Using MACE-MPA-0 in MACE 0.3.16, we calculate the bulk modulus of 11 crystals that contain gold one at a time until we find one that reaches 169.0 GPa within 6.0 GPa.

Each candidate's formation energy is already available from earlier calculations, and the table below sets these values out.

| candidate | structure | formation energy (eV/atom) |
|---|---|---|
| RbK2AuO | P4/mmm | -0.78 |
| CoCuAu | P3m1 | 0.23 |
| FeNi4Au2 | R-3m | 0.21 |
| CoAuSi2 | Pmn2_1 | -0.14 |
| KEuAl2Au2 | Cm | -0.35 |
| NiAu2Pt | P2/m | 0.10 |
| InAuSe2 | P3m1 | -0.28 |
| AuRhSn2 | P-3m1 | -0.35 |
| LaAuO2 | Pnnm | -2.17 |
| ZnAlAu | half-Heusler | -0.28 |
| La3Au3As4 | I-43d | -0.93 |

For crystals that contain gold, earlier results suggest that the formation energy and the bulk modulus tend to rise together: a higher formation energy mostly comes with a higher bulk modulus. This helps us choose among the candidates. The search opens with CoAuSi2, whose calculated bulk modulus is 157.2 GPa. Since the value is too low, the search turns to a higher formation energy, choosing FeNi4Au2 (0.21 eV/atom). It gives 166.4 GPa. That falls within the tolerance, so the search ends here with this crystal after two runs.